Which of the films that contain zirconium has the wanted density of states near the Fermi level

Which of 14 films that contain zirconium has a density of states near the Fermi level of 0.31 states/eV per atom, within 0.02 states/eV per atom? To find out, I calculated the density of states near the Fermi level with r2SCAN in the unnamed plane-wave code for one candidate after another. Earlier calculations give the mean nearest-neighbour distance for all candidates. I list them below.

```
candidate        crystal structure                     film  mean nearest-neighbour distance (Å)
ZrTiCu(001)                      –  11 Å, Ti at the surface                                 2.70
Zr2S(11-20)              CdI2 type                   10.6 Å                                 2.55
ZrTi4N5(001)                  I4/m                    8.6 Å                                 2.04
ZrTi2NbSi4(100)                  –  10 Å, Nb at the surface                                 2.55
ZrHfN2(010)                   C2/m                    7.9 Å                                 2.16
ZrOs(110)                CsCl type                   13.9 Å                                 2.77
Zr2TaGe2(101)               P4/mbm                    9.9 Å                                 2.66
ZrS(10-10)               NiAs type                   11.6 Å                                 2.58
ZrHfCN(11-20)                  R3m                    9.7 Å                                 2.20
ScZrGa2Ge2(010)               Amm2                    9.7 Å                                 2.74
ZrN(001)                 rock salt                   13.7 Å                                 2.24
Zr3O2(10-11)                  R-3c                   13.8 Å                                 2.21
ZrCoBC(100)                 P4/nmm                    6.7 Å                                 1.82
Zr2Sb(100)                  I4/mmm                    8.2 Å                                 2.94
```

The choice of candidates follows earlier results for films that contain zirconium: there, those whose mean nearest-neighbour distance is larger mostly have a density of states near the Fermi level that is higher as well.

The first candidate was ScZrGa2Ge2(010). Its density of states near the Fermi level came out as 0.42 states/eV per atom.

To bring the value down, I turned to a crystal with a smaller mean nearest-neighbour distance. That was ZrS(10-10), at 2.58 Å, which gave 0.47 states/eV per atom.

The result for ZrS(10-10) moved away from the target, against the rule of thumb, so the mean nearest-neighbour distance is not all that counts here. I carried on with the search regardless. Since the result was too high, the next candidate needed a smaller mean nearest-neighbour distance. I chose ZrN(001), with 2.24 Å, and got 0.30 states/eV per atom.

This crystal is the one I was looking for, so the search ends here.